Searching crystals that contain titanium for a chosen shear modulus

Using PET-MAD-S 1.6 in UPET, we calculate the shear modulus of 11 crystals that contain titanium one at a time until one reaches 94 GPa, within 4 GPa.

Earlier calculations give the formation energy of each candidate, as listed in the following table.

\begin{tabular}{lr}
\hline
candidate & formation energy (eV/atom) \\
\hline
Ti3W5 (Im-3m) & -0.0472 \\
ZrHf2TiN4 (Pmm2) & -1.9327 \\
TiRuGe (P4/nmm) & -0.6078 \\
Hf3TiC4 (P4/mmm) & -1.0743 \\
TiMoSe4 (Imma) & -0.8314 \\
Ti7NbS8 (P-6m2) & -1.6105 \\
Hf5TiSi4 (P4/m) & -0.8485 \\
TiNbAl6 (Cmmm) & -0.4522 \\
TiMoN2 (Pnnm) & -1.1639 \\
TiCu4Ag (F-43m) & -0.0617 \\
Ti2TaGe6 (C222) & -0.3331 \\
\hline
\end{tabular}

Earlier results for crystals that contain titanium show that those with a higher formation energy mostly have a lower shear modulus. This trend guides the choice among the candidates.

The first candidate is TiRuGe, and its shear modulus comes out as 76 GPa. As the value is too low, the next candidate should have a lower formation energy. For Hf5TiSi4, with −0.8485 eV/atom, the calculation gives 94 GPa. The search thus ends with this crystal, which matches the target of 94 GPa within the tolerance. In total it took two runs.